This entry records the search for the biaxial strain in the (0001) plane at which the volume per atom of GaAlN2 (P3m1) reaches 10.412 Å³, within 0.050 Å³. Each run is a PET-OMAD-S calculation performed in UPET 0.3.1. Calculations are available only at the following settings: -3, -1.5, 0, +1.5 and +3 %.

The first run, at -1.5 %, gives 10.685 Å³. So far the result is too high. It is known that stretching a crystal usually gives it more volume. The search therefore moves to -3 %, which yields 10.446 Å³. This is close enough to the target of 10.412 Å³ to satisfy the tolerance. The search therefore ends, having required two runs.